Search over biaxial strain in the (0001) plane for a target density in SnS2 (CdI2 type)

The question is at which biaxial strain in the (0001) plane the density of SnS2 (CdI2 type) reaches 4.353 g/cm³, within 0.009 g/cm³. Calculations with optB86b-vdW in VASP answer it. Runs are available only at -2, -1, 0, +1 and +2 %.

The first run, at 0 %, gives 4.402 g/cm³.

The last result was too high. The next setting was chosen on the side indicated by a known effect. That effect is that stretching a crystal usually lowers its density. With +2 %, the value is 4.319 g/cm³.

From a straight line through the last two runs, the target lies at about +1.2 %. At +1 %, the nearest setting, the result is 4.358 g/cm³.

The target of 4.353 g/cm³ is reached within the tolerance. The search ends here after three runs.